# A crystal with a chosen Young's modulus among crystals that contain oxygen

Task: among 12 crystals that contain oxygen, find one with a Young's modulus of 169 GPa, within 7 GPa. Method: PBE. Program: the unnamed code. One candidate per run.

For each candidate, earlier calculations provide the formation energy. These values are listed below.

```
candidate	structure	formation energy (eV/atom)
V2MnCdO7	C2	-2.03
TaCuO3	Cmcm	-1.96
SiCO4	C222_1	-1.79
ScGaIn2O6	P-6m2	-2.08
V2Cd2O7	C2/m	-1.97
NaLi3H8Cl4O4	C2/m	-1.36
MgZnO2	R-3m	-1.98
SrNbO3	cubic perovskite	-2.82
Ba2SrZr2SnO9	Cmmm	-2.91
MgZn3Cd2O6	P31m	-1.46
TaTeO	Cmmm	-1.12
InCu3O2	Pmma	-0.39
```

Earlier results for crystals that contain oxygen show a trend. Those with a higher formation energy mostly have a lower Young's modulus. This guides the choice of candidates. Start with InCu3O2. The run gives 27 GPa. This is too low. The next choice is SiCO4, whose formation energy is lower, at −1.79 eV/atom. It gives 139 GPa. A linear estimate places the target near a formation energy of −2.17 eV/atom. The next candidate is ScGaIn2O6 (−2.08 eV/atom), the closest of those remaining, with a result of 170 GPa. It meets the target of 169 GPa within the tolerance. The search stops after three runs.